The aim is to find the pressure at which the volume per atom of AlHO2 (Pnnm) reaches 6.99 Å³, within 0.01 Å³. Calculations with PBEsol in the unnamed code are used to answer this. The choice is limited to -2, -1, 0, 0.3, 0.7, 1.5, 3, 5 and 7.5 GPa, because runs were possible only at these settings.

The first run, at 0.3 GPa, gives 6.92 Å³. Up to this point the value was too low. It is known that pressure lowers the volume per atom, so the search moved to -1 GPa and obtained 6.96 Å³. A linear estimate from the last two runs puts the target at about -1.98 GPa, so the next run is at -2 GPa, the nearest setting available. It gives 7.00 Å³. This result, 7.00 Å³ at -2 GPa, lies close enough to 6.99 Å³, and the search stops here.